### The band gap of crystals of space group R3m that contain selenium and the search for a target value

Among 8 crystals of space group R3m that contain selenium, the aim was to find one with a band gap of 0.888 eV, within 0.070 eV. Each candidate was calculated separately with revPBE in FLEUR. All crystals had first been relaxed with PBEsol, and these structures were then used for the calculations.

For all candidates, the mean atomic mass was already available, as shown in the table.

```
candidate   mean atomic mass (u)
GeSnSeS                     75.6
Hg2SeS                     128.1
Cd2SeS                      84.0
MgZn4Se2S3                  54.0
SnSeS                       76.6
GeSe                        75.8
ZnCdSe2                     83.9
MgCdSeS                     61.9
```

For crystals of space group R3m that contain selenium, earlier results had shown that a higher mean atomic mass mostly went with a smaller band gap. The next candidate was chosen with this in mind.

The search began with MgCdSeS. Its band gap came out as 1.856 eV.

Because the result was too high, the search turned to a higher mean atomic mass. ZnCdSe2, with a mean atomic mass of 83.9 u, gave 0.863 eV.

This identified the crystal that had been sought, so no more candidates were checked.